My goal was a maximum atomic spin moment of 2.134 μB for LiFe3Co3Ge4 (R3m), within 0.020 μB, by adjusting the share of Ge replaced by Si. I did the calculations in VASP 6.6.1 at the rSCAN level. I should mention that the geometries were relaxed beforehand with PBE. I can't choose the setting freely. The runs can be done at 0, 25, 50, 75 and 100 % and at no other values.

I began with 75 %, which gave 2.306 μB.

That is too high, and from one run I couldn't tell which way to go, so I tried 100 % next. It gave 2.131 μB.

Close enough to the target, so I stopped here.

Interpolating between the runs, exactly 2.134 μB would be reached at about 99.6 %.